**A target mean nearest-neighbour distance among crystals of three elements**

Which of 11 crystals of three elements has a mean nearest-neighbour distance of 3.0840 Å, within 0.0500 Å? The mean nearest-neighbour distance is calculated for one candidate at a time with PBEsol in GPAW.

The following table gives the mean atomic mass, already known, for each candidate.

\begin{tabular}{lr}
\hline
candidate & mean atomic mass (u) \\
\hline
Si4GeC5 (P3m1) & 25 \\
Rb2MnTe2 (Ibam) & 96 \\
CsCaF3 (cubic perovskite) & 46 \\
MgZn3S4 (Pm-3m) & 44 \\
Ca2AuBi (Heusler) & 122 \\
NbVO4 (Cm) & 35 \\
Fe2PdRu (Pmmm) & 80 \\
Al2AsP (P4/mmm) & 40 \\
GaAlAs2 (Ima2) & 62 \\
LiBiCl6 (R-3) & 54 \\
Zr2Hf3C5 (Immm) & 78 \\
\hline
\end{tabular}

In earlier results on crystals of three elements, the mean nearest-neighbour distance was mostly larger for those with a higher mean atomic mass. This trend guides the choice.

For Fe2PdRu, the first candidate, the calculated mean nearest-neighbour distance is 2.5306 Å.

The last result is below the target, so Ca2AuBi follows, whose mean atomic mass of 122 u is higher. It yields 3.2444 Å.

The value is too high. Moving to a lower mean atomic mass, we take Rb2MnTe2, whose mean atomic mass is 96 u, and obtain 3.0938 Å.

This is the crystal the search was looking for. It took three runs.